We look for a crystal with an effective electron mass of 0.165 mₑ, within 0.020 mₑ. There are 11 crystals of three elements to choose from. Each candidate is calculated on its own, with PW91 in GPAW. We did not relax the structures with the same method. The relaxation was done before, with r2SCAN.

For each candidate, the band gap is known from earlier work. Here are the values.

```
candidate  structure  band gap (eV)
MgGeN2        Pna2_1          2.879
SiGeO4            C2          4.216
Zn2TeSe         P3m1          0.523
ScInO3           R32          2.941
ScAlN2            Cm          2.653
HfSiC2          P3m1          1.255
Al4SbAs3        P3m1          0.602
SnSiO4            C2          2.665
YInN2           P3m1          1.237
Cd4Te3Se        P3m1          0.332
Y3In4N7         C2/m          1.169
```

Among crystals of three elements, the effective electron mass is mostly larger where the band gap is larger. This is known from earlier results. We choose candidates with it in mind.

For Al4SbAs3, the first candidate, the effective electron mass is 0.138 mₑ. The result is too low. Next comes a crystal with a larger band gap. We take Y3In4N7 (1.169 eV) and get 0.159 mₑ. So this crystal is the one we wanted. We stop.